Finding a chosen Debye temperature in one of the crystals of space group P-43m that contain selenium

Which of 8 crystals of space group P-43m that contain selenium has a Debye temperature of 212.11 K, within 4.00 K? The Debye temperature is calculated for one candidate at a time, with PET-OMat-S in UPET 0.3.1. Candidates and their known mean atomic mass:

\begin{tabular}{lr}
\hline
candidate & mean atomic mass (u) \\
\hline
Mg4TeSe3 & 58 \\
Cu3AsSe4 & 73 \\
Hg4TeSe3 & 146 \\
Cd4TeSe3 & 102 \\
Hg4SeS3 & 122 \\
Rb4MoSe4 & 84 \\
Zn4TeSe3 & 78 \\
Zn4SeS3 & 55 \\
\hline
\end{tabular}

Earlier results for crystals of space group P-43m that contain selenium show a trend. Those with a higher mean atomic mass mostly have a lower Debye temperature. This guides the choice of the next candidate.

Starting candidate: Cd4TeSe3, with 176.16 K. The result is below the target. Rb4MoSe4 has a lower mean atomic mass (84 u) and is tried next. It gives 135.63 K. Rb4MoSe4 went the wrong way. So the mean atomic mass alone does not decide the result. The search continues. Since the value is below the target, the search moves to a crystal with a lower mean atomic mass, namely Zn4SeS3 (55 u), which gives 329.80 K. A straight line through the last two results puts the target at a mean atomic mass of about 73 u. Cu3AsSe4 comes nearest among those left, at 73 u. It gives 209.40 K. This is the crystal the search was for. The search ends.